## Finding the biaxial strain in the (110) plane at which Cu (fcc) reaches a target in-plane stress

For Cu (fcc), we look for the biaxial strain in the (110) plane that gives an in-plane stress of -3.95 GPa within 0.80 GPa. Each run is a calculation with EAM in LAMMPS. The setup permits calculations at -3, -1.5, +1.5 and +3 %, and no other values can be chosen.

At +1.5 %, the calculation yields 3.69 GPa. Because the current value is too high and more stretching needs more tensile stress, the setting is moved accordingly. The run at -1.5 % gives -3.92 GPa. This agrees with the target of -3.95 GPa within the tolerance, which concludes the search after two runs.